Which pressure gives Zr5TaC4 (P3m1) a mean nearest-neighbour distance of 2.2409 Å, to within 0.0009 Å? This is determined by calculations with PBE in VASP. Only the settings 0, 1.5, 3 and 4.5 GPa are available for runs.

Starting at 0 GPa gives 2.2523 Å. Pressure usually brings the atoms closer together. With the value too high, 3 GPa is the next setting, and it yields 2.2433 Å. A linear estimate from the last two runs puts the target near 3.8 GPa. The next run is at 4.5 GPa, the closest setting available, and gives 2.2390 Å. No setting meets the tolerance. 3 GPa and 4.5 GPa are neighbours and bracket the target of 2.2409 Å, but neither result is close enough. The closest is 4.5 GPa, with 2.2390 Å. Linear interpolation between the two reaches 2.2409 Å at about 3.8 GPa.